Which biaxial strain in the (001) plane gives Ga2AsCl (Pmn2_1) a maximum zone-centre phonon frequency without LO shift of 300.8 cm⁻¹, to within 0.5 cm⁻¹? Calculations with PET-MAD-S 1.6 in UPET are used to find out. Consider only -2, -1, 0, +1 and +2 %, since runs at any other setting are not possible here.

The run at 0 % returns 296.9 cm⁻¹. The first value lies below the target. A second run at -1 % is needed to find the direction, and it yields 299.4 cm⁻¹.

A straight line through the last two runs reaches the target at about -1.6 %. The nearest available setting is -2 %, which gives 300.9 cm⁻¹. Since this agrees with the target 300.8 cm⁻¹ within the tolerance, the search stops here.